The aim is to find the biaxial strain in the (111) plane at which the density of BP (zinc blende) reaches 3.009 g/cm³, to within 0.010 g/cm³. The density is calculated with PBEsol in VASP 6.6.1. Calculations are available only at the following settings: -4.5, -3, -1.5 and 0 %.

The search begins at -4.5 %, which gives 3.259 g/cm³. The next run uses -3 % and gives 3.171 g/cm³. This choice follows from the value so far being too high, since stretching a crystal usually lowers its density. A linear estimate based on the last two runs gives about -0.2 %. Taking the nearest available setting, 0 %, the result is 3.003 g/cm³. This value is acceptable, being within the tolerance, and the search concludes with three runs in all.